We screen 13 crystals that contain sulfur for a Debye temperature of 302.22 K, within 5.00 K, calculating one candidate after another with MACE-MPA-0 in MACE.

The volume per atom of each candidate is known from earlier calculations:

| candidate | volume per atom (Å³) |
|---|---|
| Al2Ag2Se3S (C2) | 24.486 |
| La4S5O (Cm) | 25.775 |
| GdS (rock salt) | 22.188 |
| GeS2 (I-42d) | 25.342 |
| Mg3Cd3Se5S (P31m) | 28.092 |
| In4Te2SeS (Pm) | 31.342 |
| Bi4TeSO4 (Cmmm) | 19.223 |
| Mg4CdS5 (R3m) | 23.803 |
| Li2ZnSnS4 (I-4) | 21.826 |
| Li8SeS3 (Pm-3m) | 16.347 |
| Mg4TeSe2S (Pm) | 27.887 |
| ZrHf3Te2S2O4 (P1) | 16.776 |
| Pb6Se5S (C2/m) | 29.733 |

The choice is guided by earlier results for crystals that contain sulfur: where the volume per atom is larger, the Debye temperature is mostly lower.

GeS2 comes first and gives 248.55 K.

Too low, so we move to a smaller volume per atom: GdS, with 22.188 Å³, gives 300.47 K.

With the target of 302.22 K met within tolerance, this crystal ends the search. In total, two runs were made.